Which pressure gives CdTe (wurtzite) a mean nearest-neighbour distance of 2.804 Å, within 0.002 Å? Runs with vdW-DF-cx in SIESTA 5.4.2 are used to find it. Runs are available only at 0, 0.5, 1, 1.5 and 2 GPa.

At 0 GPa, the first run gives 2.814 Å. So far the result is too high. Because pressure usually brings the atoms closer together, the search moved to 0.5 GPa. That run gave 2.804 Å. The value 2.804 Å at 0.5 GPa lies within the tolerance. The target of 2.804 Å is reached.